The goal is a Poisson's ratio of 0.2305 for Na2Se (antifluorite), within 0.0010. We vary the biaxial strain in the (001) plane and calculate with PBEsol in Quantum ESPRESSO 7.5. Calculations are available only at 0, +1, +2 and +3 %.

A first run at 0 % yields 0.2479. The search began at an end of the available settings. That result exceeds the target. The next candidate is +1 %, on the only side left. It yields 0.2394. A straight line through the last two runs reaches the target at about +2.0 %. The nearest available setting is +2 %. It gives 0.2301. The target is reached within the tolerance. In total, three runs were made.

A full list of the runs, in order, is given below.

| strain (%) | Poisson's ratio |
|---|---|
| 0 | 0.2479 |
| 1 | 0.2394 |
| 2 | 0.2301 |